At which share of Cd replaced by Mg does the band gap of ZnCd2HgTe4 (I-4) come to 1.383 eV, within 0.040 eV? This was determined from HSE06@PBE calculations performed in GPAW. All calculations were carried out on structures relaxed beforehand with PBE. Runs are available at 0, 25, 50, 75 and 100 % and at no other settings.

An initial calculation at 25 % returned 1.206 eV. With the value too low and only one run available, the direction was uncertain, so a second calculation was carried out at 50 %. It gave 1.399 eV. The result is within the tolerance, and no further runs were needed. In total the search took two runs.